Searching crystals that contain aluminium for a crystal with a given elastic constant C44

Our aim is a crystal with an elastic constant C44 of 124.45 GPa, within 4.00 GPa, among 14 crystals that contain aluminium. We calculate candidates one after the other with MEAM in LAMMPS. The following table collects the mean nearest-neighbour distance of the candidates from earlier calculations.

```
candidate          mean nearest-neighbour distance (Å)
AlPd8 (I4/mmm)                                   2.669
AlN (wurtzite)                                   1.893
Al3Co (P4/mmm)                                   2.584
Al5Co4Ni (P4/m)                                  2.470
MgAl7 (R-3m)                                     2.855
AlPt (P2_13)                                     2.563
AlNi (R-3m)                                      2.532
Al5CoNi4 (P4/mmm)                                2.479
Al4Co (R-3m)                                     2.584
AlN (rock salt)                                  2.046
AlCo (CsCl type)                                 2.476
MgAl (R-3m)                                      3.008
Al3Fe4 (I4/mmm)                                  2.479
AlNi (CsCl type)                                 2.492
```

The search relies on earlier results for crystals that contain aluminium, in which a larger mean nearest-neighbour distance mostly comes with a lower elastic constant C44. First we calculate Al3Co and obtain 51.84 GPa. The last value lies below the target, so the next candidate needs a smaller mean nearest-neighbour distance. We choose Al5Co4Ni (2.470 Å), which gives 136.77 GPa. The linear estimate through the last two points is a mean nearest-neighbour distance of 2.487 Å. The nearest candidate still open is AlNi (CsCl type), with 2.492 Å. The result is 122.84 GPa. This crystal is the one the search looks for, so it ends here.